We want to know at what biaxial strain in the (110) plane the mean nearest-neighbour distance of KLaSn2O6 (P4/mmm) comes to 2.1769 Å, give or take 0.0009 Å. To find out, we run LDA in VASP. The available settings are 0, +0.5, +1 and +1.5 %. Nothing in between can be computed.

Starting at +1 %, we obtain 2.1744 Å.

We know that stretching a crystal usually moves its atoms apart. With the current value too low, that points towards +1.5 %, and the run there gives 2.1787 Å.

Between +1 % and +1.5 % there is no further setting to try, and neither of them lands within the tolerance of the target. Of the two, +1.5 % comes closest with 2.1787 Å. If we draw a straight line between the results, 2.1769 Å is reached at about +1.29 %.